The surface energy of films that contain boron: finding a suitable crystal

Which of 13 films that contain boron has a surface energy of 1.4 J/m², within 0.1 J/m²? To answer this, we calculate the surface energy of one candidate after another with CHGNet 0.3.0 in the chgnet package. The mean nearest-neighbour distance of each candidate is known from earlier calculations and is listed in the following table.

\begin{tabular}{lrrr}
\hline
candidate & crystal structure & film & mean nearest-neighbour distance (Å) \\
\hline
FeB(010) & Pnma & 5.9 Å & 1.9001 \\
Ti2BC(100) & P2\_1/m & 8.7 Å & 2.0222 \\
Fe2MoB4(001) & Immm & 6.2 Å & 1.9370 \\
AlB2N3(010) & Cc & 12.1 Å & 1.5031 \\
Fe3CoB2(110) & Fmm2 & 3.6 Å & 1.9882 \\
BN(11-20) & wurtzite & 12.8 Å & 1.5315 \\
LaBO3(010) & P2\_1/m & 10.3 Å & 1.5762 \\
Al2GaB3P3N3(10-10) & P31m & 9.6 Å & 1.7383 \\
AlBN2(11-20) & P3m1 & 8.6 Å & 1.5895 \\
FeNiB2(010) & Amm2 & 4.4 Å & 1.9504 \\
YNi2B2C(100) & I4/mmm & 3.5 Å & 1.8059 \\
MoB(001) & Cmcm & 9.2 Å & 2.0491 \\
CrB2(11-20) & P6/mmm & 5.9 Å & 1.8522 \\
\hline
\end{tabular}

Since earlier results for films that contain boron show that a larger mean nearest-neighbour distance mostly accompanies a higher surface energy, we let the mean nearest-neighbour distance guide the choice.

1. The first candidate is BN(11-20). Its surface energy comes out as 1.2 J/m².
2. This is too low, so a crystal with a larger mean nearest-neighbour distance is taken next: AlBN2(11-20), with a mean nearest-neighbour distance of 1.5895 Å. It gives 0.2 J/m².
3. Contrary to the guide, the value for AlBN2(11-20) departs from the target. The mean nearest-neighbour distance does not account for everything, and the search is continued. As the result is too low, we proceed to MoB(001), whose mean nearest-neighbour distance of 2.0491 Å is larger. The calculation gives 2.1 J/m².
4. A straight line through the last two results puts the target at a mean nearest-neighbour distance of about 1.8798 Å. Of the remaining candidates, FeB(010) comes nearest (1.9001 Å), and it gives 1.7 J/m².
5. Joining the last two results by a straight line, we expect the target at a mean nearest-neighbour distance of roughly 1.7883 Å. Among the candidates left, YNi2B2C(100) (1.8059 Å) is nearest, and its result is 1.2 J/m².
6. Assuming a straight-line relation between the last two results, we arrive at a mean nearest-neighbour distance of about 1.8436 Å. Taking CrB2(11-20), at 1.8522 Å the nearest remaining, we find 1.3 J/m².

This meets the requirement, and the search is complete after six runs.